This entry records a search for the number of layers at which GeBiTe3 (P-31m) attains a minimum direct gap of 1.1 eV to within 0.1 eV, using rVV10 in the unnamed code. For this question the available runs cover 1, 2, 3 and 4 layers only.

The first run, at 3 layers, gives 0.4 eV. The result is below what is sought. To learn which way the setting should change, a second calculation is done at 4 layers, which gives 0.3 eV.

The value moved in the wrong direction, so the search turns around to 1 layer, which yields 1.1 eV. The value is close enough to the target of 1.1 eV, which ends the search after three runs.